Finding the right biaxial strain in the (0001) plane for the volume per atom of Al2GaP3 (P3m1)

The volume per atom of Al2GaP3 (P3m1) should come to 19.748 Å³, within 0.040 Å³. The question is which biaxial strain in the (0001) plane achieves this, and PET-OMat-S+D3(BJ) calculations in UPET 0.3.1 settle it. Runs were possible at a fixed set of values, namely -2.4, -1.6, -0.8 and 0 %.

At 0 %, the first calculation yields 20.229 Å³. The result is too high. Basic physics says that stretching a crystal usually gives it more volume. This makes −1.6 % the sensible next setting. It returns 19.752 Å³. This result is close enough to the target of 19.748 Å³. The search is over after two runs.